This search looks for a minimum direct gap of 1.6 eV, within 0.1 eV, among 12 crystals that contain germanium. Each candidate is calculated in turn with HSE06 in the unnamed code. Structural relaxation preceded these calculations and used r2SCAN+rVV10. The table below lists the known mean atomic mass of each candidate.

```json
[
  {"candidate": "HgGeS (P3m1)", "mean atomic mass (u)": 102},
  {"candidate": "AlGeTe3 (P-31m)", "mean atomic mass (u)": 96},
  {"candidate": "GeBi2Te4 (R3m)", "mean atomic mass (u)": 143},
  {"candidate": "Ge2As2Te5 (P-3m1)", "mean atomic mass (u)": 104},
  {"candidate": "ScGe2SbS5 (P3m1)", "mean atomic mass (u)": 52},
  {"candidate": "Sc2GeS4 (R3m)", "mean atomic mass (u)": 42},
  {"candidate": "GeBi2Se4 (R3m)", "mean atomic mass (u)": 115},
  {"candidate": "GeBiSbTe4 (R3m)", "mean atomic mass (u)": 131},
  {"candidate": "GeSb2Te4 (R3m)", "mean atomic mass (u)": 118},
  {"candidate": "GeBi2Te4 (R-3m)", "mean atomic mass (u)": 143},
  {"candidate": "Ga2GeSb2S7 (P3m1)", "mean atomic mass (u)": 57},
  {"candidate": "Sc2GeSe4 (R3m)", "mean atomic mass (u)": 68}
]
```

The choice of candidates follows a trend in earlier results for crystals that contain germanium. There, a higher mean atomic mass mostly comes with a smaller minimum direct gap.

1. GeBi2Te4 (R-3m) is calculated first. The result is 1.1 eV.
2. The result undershoots. A lower mean atomic mass should help, so we take Ge2As2Te5 (104 u). It returns 0.6 eV.
3. Ge2As2Te5 does not follow the trend. Its result moves away from the target, so the mean atomic mass is not the sole guide. The search goes on. Since the value is below the target, we try Sc2GeS4, with a lower mean atomic mass of 42 u. This gives 1.6 eV.

This crystal is therefore the one sought, and the search ends.